The bulk modulus of Si3Ge2Sn (Cm) is to be brought to 62.59 GPa, within 1.00 GPa, by varying the share of Ge replaced by C. Each run is a PET-OMat-S calculation in UPET 0.3.1. Only the settings 0, 25, 50 and 75 % are available for runs.

First run: 25 %, giving 71.72 GPa. The result exceeds the target. A second run, at 50 %, shows the direction and gives 82.58 GPa.

The last two runs give a linear estimate of about 4 %. At 0 %, the nearest available setting, the result is 63.26 GPa. The target 62.59 GPa is met within the tolerance, and the search ends.